At which pressure does the lattice parameter b of FeCoNiPt (Pmmm) reach 3.641 Å, within 0.002 Å? Calculations with MACE-MPA-0 in MACE answer this. Only the settings 0, 1.5, 3, 4.5 and 6 GPa are available for runs.

We start at 1.5 GPa. The result is 3.632 Å. A value that is too low calls for a change of setting. Since pressure usually shortens the lattice parameters, the change went toward 0 GPa. This gave 3.642 Å. This matches the target within the tolerance, so the search ends after two runs. An interpolation between the runs gives about 0.15 GPa for exactly 3.641 Å.